Finding the pressure that gives CuO (rock salt) a chosen volume per atom

Our aim is a volume per atom of 8.54 Å³ for CuO (rock salt), within 0.03 Å³, by choosing the pressure. We find the right setting through PET-MAD-S 1.6 calculations done with UPET 0.3.1. The settings open to us are limited to 0, 4, 8, 12 and 16 GPa, so only these can be considered.

We start with 4 GPa and obtain 8.97 Å³. The result is too high. Physics helps with the next choice here: pressure lowers the volume per atom. Following this, we move to 12 GPa, which gives 8.68 Å³.

A linear estimate from the last two runs points to about 15.9 GPa. The nearest setting we can use is 16 GPa, and it gives 8.55 Å³. The result is within the tolerance of the target value, so no further runs are needed. In total the search took three runs.